## Tuning the band gap of MgZn4S5 (I-4) through the thickness of a film with (100) faces

Using PBE0@PBE in GPAW 26.7.0, we look for the thickness of a film with (100) faces that brings the band gap of MgZn4S5 (I-4) to 3.539 eV, within 0.020 eV. The starting point is a set of structures relaxed with PBEsol, a different method from the one behind these results. Now, runs can be done at 4.3, 8.6, 12.8 and 17.1 Å, but not at any other setting.

First we try 4.3 Å. That gives 3.994 eV. The first run lay at the limit of the available settings, and its value is too high. Of the settings left, 8.6 Å is taken next. The result is 3.550 eV. So we have hit the target of 3.539 eV within the tolerance, and it took two runs in total.